Finding the biaxial strain in the (001) plane that gave Zn2SiGeN4 (P2_1) a set in-plane stress

The question was at which biaxial strain in the (001) plane the in-plane stress of Zn2SiGeN4 (P2_1) came to 9.1 GPa, within 1.0 GPa. This was answered by PBEsol calculations in VASP. The runs were limited to -3, -1.5, +1.5 and +3 %. No other settings were possible.

First run at +3 %: 11.0 GPa. The value so far was too high. Since more stretching needs more tensile stress, the next run used -1.5 %, on the side this pointed to, and gave -5.8 GPa.

Since the target fell between the runs at -1.5 % and +3 %, a run at +1.5 % was made next. Result: 5.7 GPa. Between the neighbouring settings +1.5 % and +3 % the result crossed the target, 9.1 GPa, but neither run landed within the tolerance. Best result: +3 %, giving 11.0 GPa. A straight-line estimate placed the target near +2.5 %.